This memo sets out a search among 12 crystals of four elements for an elastic constant C44 of 19.3 GPa within 3.0 GPa, calculating one candidate at a time with SevenNet-l3i5 in SevenNet. The volume per atom of each candidate is known from earlier calculations and is listed below.

```
candidate,structure,volume per atom (Å³)
TaPbNO2,P4/mmm,13.6
LiTi2SbS6,R3,20.1
Ba2TaAlO6,P4/mmm,13.3
Sr2NbGaO6,P4/mmm,13.0
LiRePb2O6,Fm-3m,12.9
TiMo3CN3,P3m1,10.2
CrWCN,P3m1,9.5
Al4GaSb3P2,R3m,25.9
AgSbTeSe,P3m1,27.0
NaLiBi2O6,R3,14.1
CrW3MoN5,P3m1,10.1
BaZr2PbO6,P4/mmm,15.2
```

In crystals of four elements, earlier calculations show the elastic constant C44 tending to be lower when the volume per atom is larger. Candidates are chosen with this in mind.

Starting with Sr2NbGaO6, the elastic constant C44 comes out at 79.3 GPa.

The value exceeds the target. We therefore moved to Al4GaSb3P2, whose volume per atom is larger at 25.9 Å³, and obtained 22.7 GPa.

The straight line through the two latest results meets the target at a volume per atom of about 26.7 Å³. Among the remaining crystals AgSbTeSe, with 27.0 Å³, is closest, and its result is 4.5 GPa.

Search closed after three runs. On the results to date and the rule used to guide the search, the required crystal should have a volume per atom between 25.9 Å³ and 27.0 Å³. None of the candidates not yet tried falls within that range. The nearest result was that of Al4GaSb3P2, at 22.7 GPa.